We search for the pressure that brings the shortest interatomic distance of Cs2NaBiF6 (Fm-3m) to 2.264 Å, within 0.001 Å, using PBEsol calculations in the unnamed code. The available settings are limited to -2, -1, 0, 0.3, 0.7, 1.5, 3, 5, 7.5 and 10 GPa.

At 3 GPa, the first run yields 2.227 Å.

As the value is too low and pressure usually brings the atoms closer together, the next run uses 0.7 GPa. The result is 2.256 Å.

A straight line through the last two runs reaches the target at about 0.07 GPa. The nearest available setting, 0 GPa, gives 2.261 Å.

The direction was right, the step too short. A run further on, at -1 GPa, gives 2.268 Å.

With the target of 2.264 Å falling between the results for the neighbouring settings -1 GPa and 0 GPa, and neither within tolerance, the search ends without a match. The best available setting is 0 GPa, giving 2.261 Å. The target would be reached at about -0.43 GPa on a straight line between the two.